Setting biaxial strain in the (010) plane to obtain a target maximum zone-centre phonon frequency without LO shift for Al3GaO6 (Cm)

At which biaxial strain in the (010) plane would the maximum zone-centre phonon frequency without LO shift of Al3GaO6 (Cm) come to 905.9 cm⁻¹, within 4.0 cm⁻¹? This was determined by r2SCAN calculations in the unnamed code. Runs were possible only at the following settings: -4.5, -3, -1.5 and 0 %.

A first calculation was made at −3 %. The result was 880.1 cm⁻¹. The result was too low. With only one point, the direction was unknown, so −4.5 % was tried next, and it gave 907.4 cm⁻¹. The tolerance was met at this point, and the search ended. Between the runs made, the value of exactly 905.9 cm⁻¹ corresponded to about −4.42 %.